# Point defects in crystals that contain gallium: selection by maximum gap near the Fermi level

Search among 12 point defects in crystals that contain gallium for a maximum gap near the Fermi level of 0.24 eV (tolerance 0.03 eV). Each candidate run separately, PBE+D3(BJ) in VASP. Change in volume per atom for each candidate, from earlier calculations:

| candidate | crystal structure | defect | change in volume (%) |
|---|---|---|---|
| GaInSe2 | P6_3mc | 25% P, −1.5% biaxial strain in the (0001) plane | -3.97 |
| Ga2InSe3 | P3m1 | I-doped, cell of 36 atoms | 1.82 |
| Ga3InS4 | P3m1 | 8.33% Ge | 0.68 |
| Ga3InTe4 | P3m1 | S-doped, cell of 32 atoms | -1.57 |
| Ga4Se3S | P3m1 | As-doped, cell of 32 atoms | -0.06 |
| GaInTeSe | R3m | Sb-doped, −2.4% biaxial strain in the (0001) plane, cell of 28 atoms | -1.35 |
| GaInS2 | R3m | Sn-doped, cell of 28 atoms | 2.77 |
| GaIn3Se2S2 | P3m1 | Te-doped, cell of 32 atoms | 1.51 |
| Ga2TeSe | Cm | Br-doped, cell of 36 atoms | -0.09 |
| Ga3InSe2S2 | P3m1 | Te-doped, cell of 32 atoms | 2.78 |
| GaP | zinc blende | Si-doped, cell of 32 atoms | 0.50 |
| Ga4In4Se7S | P3m1 | 8.33% Zn | -1.32 |

For point defects in crystals that contain gallium, earlier results give a trend: where the change in volume per atom is larger, the maximum gap near the Fermi level is mostly larger. The choice of candidates follows this.

1. First candidate: Te-doped GaIn3Se2S2. Maximum gap near the Fermi level: 0.46 eV.
2. Above target. The next candidate, Si-doped GaP, has a smaller change in volume per atom of 0.50 % and returns 1.46 eV.
3. Si-doped GaP moved the result away from the target, against the rule of thumb. Change in volume per atom does not decide alone. Search continues. To bring the value down, we pick S-doped Ga3InTe4, whose change in volume per atom of -1.57 % is smaller. This yields 0.26 eV.

This is the crystal sought. Search closed.